The aim is to find, among 11 crystals of three elements, one with a band gap of 1.2 eV, give or take 0.2 eV. Candidates are calculated one by one with HSE06@PBE in GPAW 26.7.0. The structures used here had been relaxed beforehand with a different method, PBEsol. For every candidate, the mean atomic mass is known in advance, as the table shows.

| candidate | mean atomic mass (u) |
|---|---|
| YGa7P8 (P3m1) | 51.55 |
| Ga2CdSe4 (Aem2) | 81.11 |
| TaRhO4 (I4_1md) | 57.98 |
| Ba2SrF6 (P-3m1) | 52.92 |
| AlGa2P3 (Cmc2_1) | 43.23 |
| Zn5CdO6 (R3) | 44.61 |
| ZnPbS2 (P-4m2) | 84.17 |
| K4NaCl5 (Immm) | 35.66 |
| YNbO4 (P2_1) | 40.97 |
| HfSi2O6 (C2) | 36.74 |
| Rb3Au3Sb2 (R-3m) | 136.35 |

For crystals of three elements, earlier data suggest the mean atomic mass and the band gap mostly move in opposite directions: a higher mean atomic mass usually means a smaller band gap. This steers the search.

We start with YGa7P8. Its band gap comes out at 1.6 eV. Above target. Next is TaRhO4, chosen for its higher mean atomic mass (57.98 u), and it gives 2.8 eV. Here the rule of thumb fails: TaRhO4 lands further from the target. Mean atomic mass is clearly only part of the picture. The search continues. Because the result is too high, we choose Ga2CdSe4, whose mean atomic mass of 81.11 u is higher. Its result is 1.8 eV. By a straight line through the two latest points, the target corresponds to a mean atomic mass of about 94.99 u. We pick ZnPbS2, at 84.17 u, and get 1.2 eV. This crystal fits the target, and the search ends here.